Calculations at the r2SCAN level in VASP 6.6.1 are used here to find at which pressure the volume per atom of La2BeSb2Te (P-6m2) equals 37.35 Å³, within 0.20 Å³. At present, the calculations can be carried out at 0, 1.5, 3 and 6 GPa only.

The search begins at 0 GPa, which gives 38.97 Å³. At present the value is too high. Physics tells us that pressure lowers the volume per atom, so 3 GPa comes next. Its result is 36.22 Å³. Next, 1.5 GPa is chosen as the setting nearest to 1.8 GPa, where a straight line through the last two runs meets the target. It gives 37.49 Å³. The search is complete after three runs, since the value meets the tolerance.

All of the runs mentioned above appear in the following table, in the order they were carried out.

```
pressure (GPa),volume per atom (Å³)
0,38.97
3,36.22
1.5,37.49
```